We look for the number of layers that brings the band gap of HfS2 (CdI2 type) to 1.37 eV, with a tolerance of 0.01 eV, using r2SCAN+rVV10 calculations in VASP 6.6.1. Before these calculations, all structures were relaxed using PBE+D3(BJ). The runs are restricted to 1, 2, 3 and 4 layers, and no other settings can be used.

The first calculation is made at 3 layers and gives 1.43 eV. That value is too high, but a single run does not show in which direction to move. A second run at 1 layer gives 1.55 eV. Moving this way made things worse, so the next run is at 4 layers, on the opposite side. It gives 1.37 eV. This is within the tolerance, so the search stops here.